Here the task was to find, among 8 crystals with the rutile structure, a crystal with a refractive index of 2.10 (tolerance 0.03). We worked through them one by one with PBEsol calculations in the unnamed code.

The table below gave the band gap for every candidate, taken from earlier calculations.

| candidate | band gap (eV) |
|---|---|
| SrCl2 | 5.248 |
| CaF2 | 6.833 |
| MgH2 | 3.479 |
| GeO2 | 1.566 |
| MgF2 | 6.891 |
| ThO2 | 4.105 |
| SiO2 | 5.354 |
| HfO2 | 3.893 |

Earlier work on crystals with the rutile structure had shown that a larger band gap mostly meant a lower refractive index, so we chose accordingly.

Our first calculation was for HfO2 and gave a refractive index of 2.19. Since the result was above the target, we moved to a larger band gap and took ThO2 (4.105 eV), which gave 2.09. That matched the target of 2.10, and the search ended after two runs.